The volume per atom of Sc3InN4 (I4/mmm) should come to 11.52 Å³, within 0.02 Å³. I search over the biaxial strain in the (001) plane, with PET-MAD-S 1.6 in UPET. My choice is limited to -1, 0, +1 and +2 %.

First run, at 0 %: 11.66 Å³. I need to correct a value that is too high. Given that stretching a crystal usually gives it more volume, the setting to try is -1 %. It yields 11.51 Å³. This result is within the tolerance, so no further runs are needed. Interpolating between runs, I expect exactly 11.52 Å³ at about -0.93 %.